I looked for the biaxial strain in the (0001) plane at which the volume per atom of WMoTe4 (P-6m2) reaches 26.6 Å³, within 0.1 Å³, by calculating it with rev-vdW-DF2 in VASP 6.6.1. Only -3, -1.5, 0, +1.5 and +3 % can be used as settings.

The first run, at 0 %, gives 25.4 Å³. The value so far is too low. Since stretching a crystal usually gives it more volume, I moved to +3 %, which gave 26.6 Å³. That is close enough to the target of 26.6 Å³, and no further runs were needed.